# Setting the volume per atom of GaInSbP (P3m1) through the biaxial strain in the (0001) plane

Using MACE-MPA-0+D3(BJ) in MACE, I looked for the biaxial strain in the (0001) plane that brings the volume per atom of GaInSbP (P3m1) to 27.666 Å³, to within 0.090 Å³. Keep in mind that we can run it at -2.4, -1.2, 0, +1.2 and +2.4 %, and at no other setting.

The first setting tried was -1.2 %, and it gave 26.769 Å³.

Up to now the value is too low. It is known that stretching a crystal usually gives it more volume. Following that, the search moves on to +1.2 %, where the result is 27.693 Å³.

That meets the target within the tolerance, so there was no need to go further. In all, the search used two runs.